At which biaxial strain in the (001) plane does the volume per atom of Sc3AlN4 (P2_1/m) come to 9.90 Å³, within 0.03 Å³? We find out with PBEsol in VASP 6.6.1. We restrict the search to the settings we can compute, which are -3.6, -2.4, -1.2 and 0 %.

Run one uses −1.2 % and yields 10.30 Å³. Physics points the way here: stretching a crystal usually gives it more volume. With the value too high, we pick −3.6 %. The result is 9.91 Å³. The result is within the tolerance, so no further run is needed.